### Searching crystals of three elements for a given volume per atom

Exercise: which of 11 crystals of three elements has a volume per atom of 14.671 Å³, within 0.800 Å³? The volume per atom is calculated with PET-MAD-S 1.6+D3(BJ) in UPET, one candidate at a time. The mean atomic mass of each candidate is already known:

<table>
<tr><th>candidate</th><th>mean atomic mass (u)</th></tr>
<tr><td>ZrTiO4 (I-4m2)</td><td>33.8</td></tr>
<tr><td>Ga3InP4 (P-43m)</td><td>56.0</td></tr>
<tr><td>W2MoS6 (Cm)</td><td>72.9</td></tr>
<tr><td>KLaCl4 (R-3m)</td><td>53.3</td></tr>
<tr><td>ZnCd3Te4 (P-43m)</td><td>114.1</td></tr>
<tr><td>CdGeI4 (Pm)</td><td>115.4</td></tr>
<tr><td>Hf2SnO6 (P-3m1)</td><td>63.5</td></tr>
<tr><td>Mo2SeS3 (P-6m2)</td><td>61.2</td></tr>
<tr><td>CdHg4Se5 (R3m)</td><td>131.0</td></tr>
<tr><td>Hf3Se2S4 (C2/m)</td><td>91.3</td></tr>
<tr><td>Al3GaSb4 (P-43m)</td><td>79.7</td></tr>
</table>

For crystals of three elements, earlier results show that those with a higher mean atomic mass mostly have a larger volume per atom, so the choice follows mean atomic mass.

The first candidate is ZnCd3Te4, with a volume per atom of 32.751 Å³. This is too high, so a crystal with a lower mean atomic mass comes next: KLaCl4, with a mean atomic mass of 53.3 u. It gives 29.506 Å³. The result is above the target, so we move to a lower mean atomic mass and take ZrTiO4, at 33.8 u. Result: 12.760 Å³. After three runs, the search for 14.671 Å³ stops without a match. The results and the search rule require a mean atomic mass between 33.8 u and 53.3 u, and none of the remaining candidates lies in that interval. The nearest value found was 12.760 Å³, for ZrTiO4.